Among 11 crystals of space group P3m1, we search for an elastic constant C33 of 87 GPa, with a tolerance of 10 GPa. The elastic constant C33 is calculated for one candidate after another, with SevenNet-l3i5 in SevenNet.

Below is the volume per atom of each candidate. These numbers are from earlier calculations.

| candidate | volume per atom (Å³) |
|---|---|
| Si2SnC3 | 12.7 |
| Cd4SiGeO8 | 14.2 |
| HfMoC | 14.3 |
| AlGa3In2Sb6 | 32.2 |
| ZnCd2CuO4 | 14.4 |
| Si5SnC6 | 11.4 |
| TiTa3Al2C2 | 14.4 |
| Ti2Nb3WN6 | 10.5 |
| HfVCN | 10.6 |
| TaGe3Sn4 | 29.6 |
| NbMoSi3C5 | 11.6 |

Among crystals of space group P3m1, a larger volume per atom mostly goes with a lower elastic constant C33. This is known from earlier results. It guided my choice.

We start with Ti2Nb3WN6. The result is 277 GPa.

The result is above the target. The next candidate should have a larger volume per atom. We choose ZnCd2CuO4, at 14.4 Å³. It gives 171 GPa.

That value is too high. We move to a larger volume per atom and take TaGe3Sn4, whose volume per atom is 29.6 Å³. The result is 84 GPa.

That matches the target of 87 GPa within the tolerance. The search ends with this crystal.